The search covers 12 cadmium-doped crystals. Goal: a change in volume per atom of 1.459 %, within 0.080 %. Each candidate is run separately with r2SCAN in the unnamed plane-wave code.

Below, the distance to the site's neighbours of each candidate, taken from earlier calculations.

| candidate | crystal structure | defect | mean distance to neighbours (Å) |
|---|---|---|---|
| GeTe | R3m | Cd-doped, cell of 32 atoms | 3.088 |
| Mg4Ag3Au | Im-3m | Cd-doped, cell of 32 atoms | 2.888 |
| AlGa4InP6 | R3 | Cd-doped, cell of 24 atoms | 2.519 |
| Mg2ZnAg | Heusler | Cd-doped, cell of 32 atoms | 2.905 |
| Ag2HgSnTe2Se2 | Fmm2 | Cd-doped, cell of 32 atoms | 2.780 |
| MoP | WC type | Cd-doped, cell of 36 atoms | 2.591 |
| AlPd | P2_13 | Cd-doped, cell of 32 atoms | 2.718 |
| YCuO2 | R-3m | Cd-doped, cell of 28 atoms | 2.196 |
| MgHg3Te4 | I-42m | Cd-doped, cell of 32 atoms | 2.838 |
| Zn3Al2Se6 | R3 | Cd-doped, cell of 44 atoms | 2.627 |
| CuBSe2 | I-42d | Cd-doped, cell of 40 atoms | 2.582 |
| Ag6Au7 | R-3m | Cd-doped, cell of 52 atoms | 3.243 |

For cadmium-doped crystals, a larger distance to the site's neighbours has mostly come with a smaller change in volume per atom in earlier results, and the choice uses this.

Starting with Cd-doped AlGa4InP6 gives 1.662 %.

Above target, so Cd-doped MoP is chosen for its larger distance to the site's neighbours of 2.591 Å. It yields 1.888 %.

Distance to the site's neighbours pointed one way, but the result for Cd-doped MoP went the other. The rule of thumb has limits. To bring the value down, the next candidate has a larger distance to the site's neighbours: Cd-doped AlPd (2.718 Å). It returns 1.444 %.

That matches 1.459 % within the tolerance, so this is the crystal.